The pressure at which Rh (fcc) reaches a chosen Fermi velocity

At which pressure does the Fermi velocity of Rh (fcc) come to 6.607 ×10⁵ m/s, within 0.020 ×10⁵ m/s? This is determined here with LDA calculations carried out in FLEUR. Before these calculations, the structures were relaxed with a different method, PBEsol. Only the settings 0, 3, 6 and 12 GPa are available for the runs.

Starting at 0 GPa, the calculation returns 6.262 ×10⁵ m/s. With the first run at an extreme setting and its value too low, all remaining choices lay on one side. Of these, 6 GPa was taken next. Its result was 6.435 ×10⁵ m/s.

The last two runs define a straight line that crosses the target at about 12.0 GPa. Of the available settings, 12 GPa is closest, and it yields 6.594 ×10⁵ m/s. This is within the tolerance, and the search ends here after three runs.